## Selecting one of the films that contain magnesium by its ionisation energy

Which of 11 films that contain magnesium has an ionisation energy of 6.8 eV, within 0.1 eV? The ionisation energy is calculated for one candidate at a time, with r2SCAN in the unnamed code.

The following table shows the band gap for each candidate, taken from earlier calculations.

| candidate | crystal structure | film | band gap (eV) |
|---|---|---|---|
| MgGaInO4(11-20) | R3m | 5.0 Å | 2.101 |
| BaSr2MgO4(11-20) | – | 8 Å, Mg at the surface | 2.138 |
| MgHfIn2O6(11-20) | P-3m1 | 5.2 Å | 2.244 |
| Mg2Cd2HgTeSe4(100) | C2 | 4.8 Å | 1.649 |
| MgZn3Cd2O6(10-10) | P31m | 5.1 Å | 1.786 |
| MgTaNbO6(101) | P-42_1m | 8.4 Å | 3.262 |
| MgVO3(010) | Cmcm | 10.1 Å | 1.586 |
| MgGeP2(010) | Pna2_1 | 16.3 Å | 1.631 |
| CaMgGe(110) | half-Heusler | 19.2 Å | 0.845 |
| MgGeN2(11-20) | P3m1 | 9.6 Å | 1.188 |
| Mg2SnO4(100) | Pbam | 7.8 Å | 2.307 |

Among films that contain magnesium, a larger band gap mostly goes with a higher ionisation energy, according to earlier results. The search made use of this.

The search starts with Mg2Cd2HgTeSe4(100). The result is 5.9 eV.

The result is below the target. So the next candidate has a larger band gap: MgGaInO4(11-20), at 2.101 eV. It gives 6.0 eV.

This is too low. A crystal with a larger band gap is next. This is Mg2SnO4(100), with a band gap of 2.307 eV. It gives 6.8 eV.

The crystal meets the condition. The search took three runs.